Picking a crystal by density of states near the Fermi level from among crystals of space group P-4m2

Among 12 crystals of space group P-4m2, we are looking for one with a density of states near the Fermi level of 0.67 states/eV per atom, within 0.03 states/eV per atom. We compute the density of states near the Fermi level for one crystal after another, using r2SCAN in VASP 6.6.1.

We start from what earlier calculations tell us about the volume per atom of each candidate:

```
candidate    volume per atom (Å³)
SiPb3                       35.85
Sr3Hf3In2C2                 23.21
Fe3Co3Pt2                   12.60
Fe3Ni3Pt2                   12.48
AlSb3P4                     25.90
Ge3C                        16.95
SiGe2Pb                     26.01
Ti2CuSb3                    19.79
Ba3Zr3In2C2                 25.99
NiPd2IrGe2                  14.57
GePb2C                      25.30
GePb4C3                     21.82
```

Among crystals of space group P-4m2, earlier results show that a larger volume per atom mostly comes with a lower density of states near the Fermi level. This guides which candidate we try next. First up is Ba3Zr3In2C2, with a density of states near the Fermi level of 0.50 states/eV per atom. As the result falls short of the target, GePb4C3, with a smaller volume per atom of 21.82 Å³, is calculated next and gives 0.19 states/eV per atom. That went the wrong way: GePb4C3 took us away from the target. The volume per atom is only a rough guide. As the result falls short of the target, Fe3Ni3Pt2, with a smaller volume per atom of 12.48 Å³, is calculated next and gives 0.71 states/eV per atom. The linear estimate from the last two results is a volume per atom of about 13.20 Å³. We take Fe3Co3Pt2 (12.60 Å³), the closest one left, and get 0.66 states/eV per atom. This result is close enough to 0.67 states/eV per atom, which makes it the crystal we were after.